In this exercise we look for the biaxial strain in the (001) plane at which La2Lu2N3F3 (Pm) has a density of 7.49 g/cm³, within 0.01 g/cm³. The calculations are done with MACE-MPA-0 in MACE. Runs are available only at -2, -1, 0, +1 and +2 %, and no intermediate settings may be used.

At +1 %, the starting point, the result is 7.42 g/cm³.

So far the value is too low. Since stretching a crystal usually lowers its density, the next setting should lie on the side that corrects this, and we therefore try 0 %, which gives 7.49 g/cm³.

The result is within the tolerance of the target, so we stop here, having made two runs.